To identify, among 14 crystals that contain germanium, a crystal with a band gap of 1.937 eV to within 0.100 eV, LDA calculations in ABINIT are carried out for one candidate after another. The calculations start from structures that had been relaxed with r2SCAN.

The table below gives the mean atomic mass of each candidate, which is known in advance.

| candidate | mean atomic mass (u) |
|---|---|
| HfGe2SnO8 (P2) | 48 |
| MgGeO3 (R-3) | 29 |
| Si3Ge3PbC (P3m1) | 65 |
| SiGe (wurtzite) | 50 |
| GeO2 (P6_222) | 35 |
| Si3Ge (P-4m2) | 39 |
| CsGeI3 (cubic perovskite) | 117 |
| GeC (zinc blende) | 42 |
| Mg2Ge (Pnma) | 40 |
| Si7Ge (P3m1) | 34 |
| W2MoSi3Ge3 (I4mm) | 85 |
| Si3Ge3SnC (P3m1) | 54 |
| SiGeSn2O8 (R3m) | 39 |
| Si7Ge2Sn7 (P3m1) | 73 |

Which candidate to try is decided with reference to crystals that contain germanium, for which earlier work shows that a higher mean atomic mass is mostly accompanied by a smaller band gap.

1. We begin with Si3Ge, which gives 0.271 eV.
2. To raise the result, a candidate with a lower mean atomic mass is needed, and Si7Ge (34 u) is calculated next, giving 0.370 eV.
3. As the result falls short of the target, the next candidate should have a lower mean atomic mass. MgGeO3, with 29 u, yields 4.037 eV.

After three runs, the search ends without a match. The rule that guided it, together with the values obtained, points to a mean atomic mass between 29 u and 34 u for a target of 1.937 eV, but no candidate left untried lies in that range. Of the crystals computed, Si7Ge came closest, with 0.370 eV.